Which of 13 titanium vacancies comes to a defect formation energy of 4.3 eV, within 0.3 eV? Calculations with PET-MAD-S 1.6 in UPET 0.3.1, made one candidate at a time, answer this. Earlier calculations give the outward shift of the neighbours for every candidate, as shown below.

```
candidate	crystal structure	defect	mean outward shift of neighbours (Å)
Ti3CN2	Immm	Ti vacancy (site 1 of 2), cell of 29 atoms	0.06
Ti2AlGa	Pmmm	Ti vacancy, cell of 31 atoms	-0.03
Ti2C	Fd-3m	Ti vacancy, cell of 23 atoms	0.07
Ti8CN3	P-4m2	Ti vacancy (site 1 of 4), cell of 23 atoms	0.02
TiSiGe	F222	Ti vacancy (next to 6 Ge and 4 Si), cell of 35 atoms	-0.06
Ti3NbO8	Cmmm	Ti vacancy (site 2 of 2), cell of 23 atoms	0.14
Ti3Ir	Pm-3n	Ti vacancy, cell of 31 atoms	-0.03
HfTi2NbSi8	Pm	Ti vacancy (site 1 of 2), cell of 23 atoms	-0.08
TiIrO4	Cmmm	Ti vacancy, cell of 23 atoms	0.18
HfTi2CN2	P3m1	Ti vacancy (next to 6 N), +2.4% biaxial strain in the (0001) plane, cell of 23 atoms	0.10
TiAl6W	Cmmm	Ti vacancy, cell of 31 atoms	-0.03
Ti2TaNbAl12	Pmmm	Ti vacancy, cell of 31 atoms	-0.03
Ti8N5	P-4m2	Ti vacancy (site 3 of 4), cell of 25 atoms	0.05
```

Among titanium vacancies, a larger outward shift of the neighbours has mostly gone with a higher defect formation energy in earlier results. This guided the choice of candidates. I began with the Ti vacancy in Ti2C, which gave 4.9 eV. As the result was above the target, the next candidate needed a smaller outward shift of the neighbours. The Ti vacancy in Ti8N5, with 0.05 Å, gave 4.3 eV. That places the crystal within the tolerance, and the search among the candidates ended there.